Runs with PET-OMAD-S in UPET 0.3.1 were carried out on LiAlO2 (R-3m) to find the thickness of a film with (11-20) faces that gives a mean nearest-neighbour distance of 1.8984 Å, within 0.0030 Å. The choice of setting is confined to 5.6, 8.4, 11.2 and 14 Å, as runs cannot be performed anywhere else.

A first run was made at 8.4 Å, giving 1.8787 Å. As the value is too low and the direction could not yet be judged, a second run was carried out at 14 Å. A value of 1.9087 Å was obtained.

The target lies between the results at 8.4 Å and 14 Å, so 11.2 Å was tried next. It gave 1.8969 Å. The result lies within the tolerance of the target, and no further runs are made. In total, three runs were required.